Which of 14 crystals of space group Cm has a band gap of 1.3 eV, within 0.1 eV? We calculate the band gap with PBE in GPAW, one candidate at a time. The structures used here come from an earlier relaxation with LDA. We already know the mean atomic mass of all candidates, as the following table shows.

```json
[
  {"candidate": "ScInN2", "mean atomic mass (u)": 47},
  {"candidate": "Sc2GaPO7", "mean atomic mass (u)": 28},
  {"candidate": "Zn5CdSe3S3", "mean atomic mass (u)": 64},
  {"candidate": "ScAlN2", "mean atomic mass (u)": 25},
  {"candidate": "In2Cd3SnO8", "mean atomic mass (u)": 58},
  {"candidate": "Ga2In4As3P3", "mean atomic mass (u)": 76},
  {"candidate": "Hg4TeSe3", "mean atomic mass (u)": 146},
  {"candidate": "Cs2Zn2Sb2SeS5", "mean atomic mass (u)": 73},
  {"candidate": "ScGaN2", "mean atomic mass (u)": 36},
  {"candidate": "Ge9Sn", "mean atomic mass (u)": 77},
  {"candidate": "In2SbP", "mean atomic mass (u)": 96},
  {"candidate": "Al2GaInS6", "mean atomic mass (u)": 43},
  {"candidate": "Si4Ge3C", "mean atomic mass (u)": 43},
  {"candidate": "NiCuRh2", "mean atomic mass (u)": 82}
]
```

We can use what earlier results tell us about crystals of space group Cm. In these, the ones with a higher mean atomic mass mostly have a smaller band gap, and this steers the search.

Starting with Si4Ge3C, we find a band gap of 0.0 eV. Too low. The next candidate should have a lower mean atomic mass, so we pick ScAlN2, with 25 u, and get 1.3 eV. With that, this crystal meets the target of 1.3 eV, and no further candidates need checking.